Searching among crystals of four elements for a given formation energy

Among 8 crystals of four elements, we look for one with a formation energy of −1.336 eV/atom, within 0.100 eV/atom. The formation energy is calculated with PBEsol in VASP for one candidate after another. The volume per atom of each candidate is known from earlier calculations and is listed below.

| candidate | structure | volume per atom (Å³) |
|---|---|---|
| Ba3AsPS8 | P3m1 | 25.162 |
| Sr2NbPbO6 | P4/mmm | 14.627 |
| KScTi2O6 | P4/mmm | 11.260 |
| Zn4SiSn3P8 | C2 | 21.375 |
| In2CuPS2 | I-4m2 | 22.297 |
| WMoSn2S8 | Pmm2 | 19.468 |
| MgZrAl2O6 | P4/mmm | 9.503 |
| CoNi3PdPt3 | P-4m2 | 12.802 |

Among crystals of four elements, a larger volume per atom has mostly gone together with a higher formation energy in earlier results, and this guides our choice.

We begin with MgZrAl2O6, for which the calculation gives −2.799 eV/atom.

This is too low, so we turn to a crystal with a larger volume per atom: WMoSn2S8, whose volume per atom is 19.468 Å³. It gives −0.370 eV/atom.

Joining the last two results by a straight line, we expect the target at a volume per atom near 15.505 Å³. The closest remaining candidate is Sr2NbPbO6 (14.627 Å³), which gives −2.364 eV/atom.

The search stops here without finding the crystal. The rule we followed, together with what we have computed, points to a volume per atom between 14.627 Å³ and 19.468 Å³, but no candidate left to try has a value there. Of the crystals examined, WMoSn2S8 came nearest, with −0.370 eV/atom.